Finding the share of Al replaced by In that gives AlGaO3 (R-3) a chosen lattice parameter c

This section searches for the share of Al replaced by In that gives AlGaO3 (R-3) a lattice parameter c of 13.5637 Å, within 0.0300 Å, using PBE in VASP 6.6.1. Runs are limited to 0, 25, 50, 75 and 100 %, and no other setting can be chosen.

The first run, at 75 %, gives 14.0237 Å. This is above the target, and one run does not show which way to go, so a second run is made at 50 %. It gives 13.6513 Å. Still short of the target after a step in the right direction, we go on to 0 %. The result is 13.4090 Å. Fitting a straight line to the last two runs places the target at about 32 %. We take 25 %, the nearest available setting, which yields 13.5744 Å. That is close enough to 13.5637 Å to fall within the tolerance, and the search stops after four runs.